AlGaIn2Sb4 (Pmm2): setting the lattice parameter a by share of Sb replaced by As

For AlGaIn2Sb4 (Pmm2), runs with PET-OMat-S in UPET 0.3.1 search for the share of Sb replaced by As that brings the lattice parameter a to 4.30 Å, within 0.02 Å. Runs are possible only at 0, 25, 50, 75 and 100 %.

At 0 %, the first run gives 4.55 Å. With the first run at a limit of the range and its value too high, the remaining choices all lie on one side. The run at 25 % yields 4.46 Å. A straight line through the last two runs reaches the target at about 69 %. The nearest available setting, 75 %, gives 4.30 Å. The target of 4.30 Å is met within the tolerance, and the search is complete after three runs.